Using the unnamed code at the PBEsol level, we search for the share of Zn replaced by Mg at which Zn3CdTe4 (Pm) attains a band gap of 1.237 eV, to within 0.090 eV. The settings considered here are limited to 0, 33.3, 66.7 and 100 %.

An initial run at 0 % yields 0.967 eV.

With the extreme setting yielding an insufficient value in the first run, the remaining candidates all lie on a single side. The subsequent calculation at 66.7 % returns 1.454 eV.

A linear estimate from the two latest runs gives approximately 37 %. Running at the nearest available setting, 33.3 %, yields 1.009 eV.

The target of 1.237 eV is bracketed by the neighbouring settings 33.3 % and 66.7 %, but both results lie outside the tolerance. The best available setting is 66.7 %, which gives 1.454 eV, and a straight-line interpolation puts the target at approximately 50 %.